Finding a crystal of the right formation energy among crystals of space group Pnma

Using PBEsol in VASP 6.6.1, we calculate the formation energy of 12 crystals of space group Pnma one at a time until one reaches -1.7587 eV/atom, within 0.0900 eV/atom.

The table below gives the mean atomic mass of each candidate, which is already known.

```
candidate,mean atomic mass (u)
Bi2S3,102.83
CaMnO3,28.60
MnCoB,41.56
Al2SnO5,31.58
MgNi2P,43.17
TiO2,26.62
SnTeO4,51.72
WS2,82.65
Ni3Sn2,82.70
Ba2CdS3,80.54
CrInO3,42.96
LiTaO3,47.18
```

Among crystals of space group Pnma, a higher mean atomic mass has mostly gone together with a higher formation energy in earlier results. This trend, which we apply only within crystals of space group Pnma, guides our choice.

The search starts with LiTaO3, for which the result is -2.6892 eV/atom.

As this falls short, the next choice is Ba2CdS3, whose mean atomic mass of 80.54 u is higher, and its result is -1.6783 eV/atom.

We have therefore found the crystal in question and can stop here.